BN (wurtzite): choosing the biaxial strain in the (10-10) plane to obtain a given c-axis lattice thermal conductivity at 300 K

We seek the biaxial strain in the (10-10) plane at which BN (wurtzite) attains a c-axis lattice thermal conductivity at 300 K of 468 W/(m K), within 10 W/(m K), using PET-OMat-S calculations in UPET. Calculations are, however, available only at -2, -1, 0, +1 and +2 %, so the answer must be drawn from these settings alone.

Starting at 0 %, one obtains 587 W/(m K). This is too high, and a single run does not show in which direction to proceed, so a second run is made at -1 %. It gives 651 W/(m K). On a linear estimate, the target should be met at approximately +1.9 %. The closest setting on offer is +2 %, and there the result is 440 W/(m K). The results at 0 % and +2 % fall on either side of the target. A run at the intermediate setting +1 % gives 510 W/(m K). Although the target of 468 W/(m K) is bracketed by the results for +1 % and +2 %, two neighbouring settings, it is not matched within the tolerance by either. The best available is +2 %, at 440 W/(m K). A linear estimate places the target at about +1.6 %.